# Finding the biaxial strain in the (001) plane that gives MoS3 (Pnma) a target band gap

The goal is the biaxial strain in the (001) plane that brings the band gap of MoS3 (Pnma) to 1.456 eV, within 0.007 eV. We calculate with HSE06 in VASP 6.6.1. All structures use geometries that r2SCAN+rVV10 relaxed beforehand. A run is possible at -1.2, 0, +1.2 and +2.4 %, and at no setting in between or beyond.

At 0 %, the first calculation yields 1.479 eV. The value lies above the target. A single run cannot tell the direction, so we try −1.2 % next and obtain 1.443 eV. No setting meets the target. The results at −1.2 % and 0 %, two neighbouring settings, bracket 1.456 eV, but neither lies within the tolerance. The closest is −1.2 %, with 1.443 eV, and a straight line between the two results reaches the target at about −0.8 %.